Which of 14 single layers has an electron affinity of 3.847 eV, within 0.090 eV? To answer this, PW91 calculations in GPAW were run for one candidate at a time. The calculations used structures relaxed beforehand with PBE.

For reference, the candidates' band gaps from earlier calculations were as follows.

```
candidate   band gap (eV)
Ge2IN                0.90
TaReS4               1.11
MgHgCl4              2.68
PbO                  2.50
InBiTe2Se            0.43
Ge4TeSe3             1.03
MgCdCl4              4.10
MgZnCl4              4.47
GeSnSe4              0.25
GaBi2SbTe6           0.24
CaMgCl4              5.49
GaInTe2              1.27
GaInS2               1.80
SnSb2Te4             0.63
```

The choice of candidates followed a trend seen in earlier results for single layers: where the band gap was larger, the electron affinity was mostly smaller.

The search began with MgZnCl4, which gave 3.549 eV.

Below target, so the search moved to a smaller band gap: MgCdCl4 (4.10 eV) gave 3.921 eV.

This was the crystal sought, and the search for 3.847 eV ended after two runs.